Picking a crystal by density of states near the Fermi level from among crystals of space group P2/m that contain selenium

Among 13 crystals of space group P2/m that contain selenium, we are looking for one with a density of states near the Fermi level of 0.22 states/eV per atom, within 0.01 states/eV per atom. We compute the density of states near the Fermi level for one crystal after another, using PBE+D3(BJ) in GPAW.

The table below lists the volume per atom for each candidate, taken from earlier calculations.

| candidate | volume per atom (Å³) |
|---|---|
| Al4Te3Se3 | 23.99 |
| HfMoSe4 | 21.16 |
| VPtSe2S2 | 18.83 |
| NbSbSe4 | 24.02 |
| TaSnSe2S2 | 22.77 |
| VAlSe4 | 20.20 |
| TaSnSe4 | 24.15 |
| ZrPtTe2Se2 | 24.49 |
| NbGaSe4 | 22.00 |
| TaGaSe4 | 22.34 |
| VBiSe4 | 23.13 |
| ZrTaSe4 | 22.35 |
| HfSnSe4 | 25.13 |

For crystals of space group P2/m that contain selenium, earlier results suggest that a larger volume per atom mostly goes with a lower density of states near the Fermi level. That tells us which candidate to try. First up is TaSnSe2S2, with a density of states near the Fermi level of 0.39 states/eV per atom. Too high. HfSnSe4, whose volume per atom is 25.13 Å³, is larger in volume per atom and gives 0.22 states/eV per atom. So this crystal is the one we wanted, and we are done.